We wish to determine the pressure for which Ge2BiSb3Te8 (Cm) has a lattice parameter a of 26.68 Å, allowing a tolerance of 0.03 Å. Each trial is a calculation with MACE-MPA-0, carried out in MACE 0.3.16. The search is restricted to the settings at which runs can be performed, namely 0, 1, 2, 3 and 4 GPa.

Starting at 0 GPa, we obtain 26.87 Å. We know from physics that pressure usually shortens the lattice parameters. With the present value too high, the appropriate next setting is 2 GPa, and the calculation there gives 26.47 Å.

A linear estimate from the last two results places the target near 1.0 GPa. We therefore run at 1 GPa, the nearest setting available, and obtain 26.66 Å. This value is close enough to 26.68 Å, and the search is complete after three runs.